Using PBE in GPAW, runs at several settings of biaxial strain in the (010) plane are made until the band gap of ZnSiO3 (C2/m) lies within 0.02 eV of 2.78 eV. Only the following settings are available: -2.4, -1.6, -0.8 and 0 %.

To begin, 0 % is tried, giving 2.64 eV.

Result of the first run: too low, at an extreme setting. That leaves the settings on one side only. Next: -1.6 %, which gives 2.88 eV.

From the last two runs, a linear estimate gives about -0.93 %. Of the settings available, -0.8 % is nearest: 2.78 eV.

The search therefore ends here, after three runs, with a result close enough to 2.78 eV.